We looked for the share of Pd replaced by Pt that brings the formation energy of Li2Pd3SN8 (R-3m) to 0.60 eV/atom, with a tolerance of 0.01 eV/atom, using PBE in SIESTA. The runs were limited to 0, 33.3, 66.7 and 100 %, so no other settings were available to us.

At 0 %, the result is 0.66 eV/atom.

The value from the first run, at the extreme setting, was too high. With only one direction left to go, we moved on to 33.3 %. This run gave 0.60 eV/atom.

We stopped here, since this result is within the tolerance. In total the search took two runs.